The question is which of 12 crystals that contain selenium has a density of 3.06 g/cm³, to within 0.20 g/cm³. The density is calculated for one candidate at a time with optB88-vdW in CP2K. Known values of mean atomic mass for all candidates:

| candidate | structure | mean atomic mass (u) |
|---|---|---|
| TiTeSe | P3m1 | 85 |
| Zn3CdSeS3 | P3m1 | 60 |
| NbSe2 | R3m | 84 |
| ZrSn2Se3S3 | Cm | 74 |
| NbWSeS3 | P3m1 | 75 |
| GeSb2Se4 | I-4m2 | 90 |
| W2TeSe3 | C2/m | 122 |
| NbReSe2S2 | P-6m2 | 84 |
| TaReSe4 | P-6m2 | 114 |
| W3SnTe2Se6 | P-6m2 | 117 |
| HfTeSe | C2/m | 128 |
| SeS2 | C2 | 48 |

Among crystals that contain selenium, a higher mean atomic mass has mostly gone with a higher density in earlier results. The search uses this as a guide.

First up is TiTeSe, which gives 5.48 g/cm³. That is too high, so a crystal with a lower mean atomic mass is next: SeS2, whose mean atomic mass is 48 u. It gives 3.19 g/cm³. This is the crystal we were looking for, so the search stops here.